Calculations with PBE in VASP were used to find the biaxial strain in the (001) plane giving Cs2Sn2I3Br3 (Pmmm) a mean nearest-neighbour distance of 3.291 Å, within 0.003 Å. The set of settings was fixed in advance at -1.5, -0.75, 0, +0.75 and +1.5 %, so runs could be made at these values only.

The first run, at +0.75 %, gave 3.279 Å.

The value so far was too low. Since stretching a crystal usually moves its atoms apart, the next run used +1.5 %, which gave 3.293 Å. That met the target of 3.291 Å within the tolerance, so the search stopped.